# The pressure that gives CsPbI3 (cubic perovskite) a chosen volume per atom

The task is to find a pressure for CsPbI3 (cubic perovskite). At that pressure, the volume per atom should be 43.49 Å³, within 0.40 Å³. Calculations with PBE+D3(BJ) in CP2K answer this. The settings at which a calculation may be performed are restricted to 0, 1, 2 and 4 GPa.

Start at 0 GPa. The result is 50.94 Å³. So far the result was too high. It is known that pressure lowers the volume per atom. That pointed to 1 GPa as the next setting. The run gave 48.43 Å³.

A linear estimate puts the target near 3.0 GPa. The nearest setting available is 2 GPa. There the result is 46.47 Å³. The last two runs give a straight line. That line hits the target at roughly 3.5 GPa. So the next run is at 4 GPa. It yields 43.53 Å³. The value is close enough to the target. No further runs are needed.